### Tuning the shear modulus of CdSe (wurtzite) by changing the share of Cd replaced by Zn

For CdSe (wurtzite), we looked for the share of Cd replaced by Zn at which the shear modulus was 21.1 GPa, give or take 0.7 GPa. We ran PBEsol in VASP at one setting after another. We restricted ourselves to 0, 25, 50, 75 and 100 %, because no calculations could be carried out at any other setting.

We started at 75 % and got 23.2 GPa. That was too high. To learn which way the value changed, we ran a second calculation at 50 %, which gave 19.9 GPa. The results for 50 % and 75 % lay on either side of the target of 21.1 GPa, but each was outside the tolerance. Because 50 % and 75 % were adjacent settings, the search stopped here. The nearest result came from 50 %, at 19.9 GPa. Interpolating linearly, we found that the target would be met at about 59 %.